Among 8 crystals of space group I4/mmm, a crystal with a Fermi velocity of 3.54 ×10⁵ m/s, within 0.10 ×10⁵ m/s, is sought. Candidates are calculated one after the other with SCAN+rVV10 in VASP. Values of volume per atom from earlier calculations are given below for each candidate.

```json
[
  {"candidate": "Pt2Rh", "volume per atom (Å³)": 14.290},
  {"candidate": "KC2", "volume per atom (Å³)": 21.791},
  {"candidate": "Pt2Si", "volume per atom (Å³)": 14.886},
  {"candidate": "AuPt2", "volume per atom (Å³)": 15.439},
  {"candidate": "PdPt2", "volume per atom (Å³)": 14.651},
  {"candidate": "KO2", "volume per atom (Å³)": 15.806},
  {"candidate": "KN2", "volume per atom (Å³)": 17.664},
  {"candidate": "AgPt2", "volume per atom (Å³)": 15.354}
]
```

Among crystals of space group I4/mmm, a larger volume per atom has mostly been found together with a lower Fermi velocity in earlier results. The choice of the next candidate is guided by this.

A first calculation was made for Pt2Si, giving 10.54 ×10⁵ m/s. That is too high, so the next candidate should have a larger volume per atom: KC2, with a volume per atom of 21.791 Å³. It gives 1.10 ×10⁵ m/s. To bring the result up, a candidate with a smaller volume per atom is needed. The next calculation is for KN2, with a volume per atom of 17.664 Å³, and gives 3.47 ×10⁵ m/s. The result matches the target, 3.54 ×10⁵ m/s, and this crystal is accepted. The search is completed after three runs.